Sought is the one among 11 crystals that contain arsenic whose transverse speed of sound equals 4.09 km/s within 0.10 km/s. Each candidate is calculated in turn with PET-OMat-S using UPET 0.3.1.

The following table lists the known mean atomic mass of every candidate.

| candidate | mean atomic mass (u) |
|---|---|
| Al3GaIn4As4P4 (P1) | 65 |
| Ce2GaSb4As (Cmmm) | 114 |
| ZnSiSbAs (Pc) | 73 |
| AlGa4AsP4 (Imm2) | 50 |
| Al3AsP2 (Imm2) | 36 |
| Al5Sb3As2 (R3m) | 65 |
| BeGeAs2 (I-42d) | 58 |
| AlIn2As2N (Imm2) | 70 |
| Al2In4As3P3 (Cm) | 69 |
| Al7As2P3N2 (Imm2) | 33 |
| Al5Sb2As2P (R3m) | 56 |

Among crystals that contain arsenic, a higher mean atomic mass has mostly gone with a lower transverse speed of sound in earlier results, and the search uses this as a guide.

For AlIn2As2N, the first candidate, the result is 1.58 km/s. The next candidate, Al7As2P3N2, has a lower mean atomic mass (33 u), as the last result was too low. It gives 4.12 km/s. That is close enough to 4.09 km/s, so the search stops after two runs.